# Which share of Co replaced by Pt gives Co (hcp) the wanted distance to the site's neighbours

At what share of Co replaced by Pt does the distance to the site's neighbours of Co (hcp) reach 2.514 Å, within 0.002 Å? Calculations with PBEsol in VASP 6.6.1 answer this. Calculations can be run at 0, 2.78, 4.17 and 6.25 % and at no other settings.

Starting at 4.17 % gives a value of 2.509 Å. Too low. A single run cannot show the direction, so 2.78 % is tried next. It gives 2.505 Å. A straight line through the last two runs reaches the target at about 5.9 %. The nearest available setting is 6.25 %. It gives 2.514 Å. The search ends here, after three runs. The result is within the tolerance.